The biaxial strain in the (100) plane needed for a given in-plane stress of VCrO4 (P-42_1m)

The aim is an in-plane stress of −6.71 GPa for VCrO4 (P-42_1m), within 0.70 GPa, by changing the biaxial strain in the (100) plane. Each setting was calculated with PET-OMat-S, using UPET. Keep in mind that we can only run the calculations at -2.4, -1.2, +1.2 and +2.4 %, so the answer has to be one of those settings.

The first run, at +2.4 %, gives 6.78 GPa. The current result is too high, and more stretching needs more tensile stress. Putting those two together, the next setting to try was +1.2 %. It gave 3.29 GPa. A straight line through the last two runs reaches the target at about −2.2 %. The nearest setting available is −2.4 %, which gives −6.36 GPa. This is close enough to the target of −6.71 GPa, and the search ends after three runs.